We search 16 films that contain silicon for a work function of 4.714 eV, within 0.030 eV. One candidate is calculated at a time, with PBEsol in VASP.

The following table gives the known mean nearest-neighbour distance of the candidates. All values are from earlier calculations.

\begin{tabular}{lrrr}
\hline
candidate & crystal structure & film & mean nearest-neighbour distance (Å) \\
\hline
TaSiAs(100) & P4/nmm & 5.2 Å & 2.58 \\
YRh2Si2(100) & I4/mmm & 8.0 Å & 2.48 \\
NbPdSi(001) & Pnma & 3.7 Å & 2.45 \\
HfCoNiSi2(010) & C2/m & 5.5 Å & 2.31 \\
Ti2NiPtSi2(010) & P2\_1/m & 3.7 Å & 2.39 \\
VSi2(0001) & P6\_422 & 4.2 Å & 2.43 \\
Zn3Cu3Si2(100) & – & 7 Å, Zn at the surface & 2.49 \\
ReSi(001) & P2\_13 & 7.1 Å & 2.44 \\
TaPtSi2(100) & Pmn2\_1 & 5.2 Å & 2.45 \\
MgCdPtSi(10-10) & – & 7 Å, Cd at the surface & 2.56 \\
Ti2SiGe(010) & C2/m & 5.4 Å & 2.62 \\
Ni2Si(010) & Pnma & 7.4 Å & 2.28 \\
WMoSi4(100) & C2/m & 12.1 Å & 2.56 \\
SiC(100) & Ama2 & 4.3 Å & 1.74 \\
Mg4SiGe(11-20) & R-3m & 6.7 Å & 2.71 \\
Ti2SiGe3(100) & C2 & 8.6 Å & 2.57 \\
\hline
\end{tabular}

Earlier results for films that contain silicon show that those with a larger mean nearest-neighbour distance mostly have a smaller work function. This guides the choice.

We start with Ti2SiGe3(100). It gives 4.274 eV. This is too low. So a crystal with a smaller mean nearest-neighbour distance is next: Ni2Si(010), with 2.28 Å. It gives 5.043 eV. A straight line through the last two results puts the target at a mean nearest-neighbour distance of about 2.40 Å. Among those left, Ti2NiPtSi2(010) comes nearest (2.39 Å). It gives 4.562 eV. The last two results give a linear estimate: a mean nearest-neighbour distance of about 2.36 Å. Of the candidates left, HfCoNiSi2(010) is closest, at 2.31 Å. It gives 4.704 eV. This is the crystal the search looked for.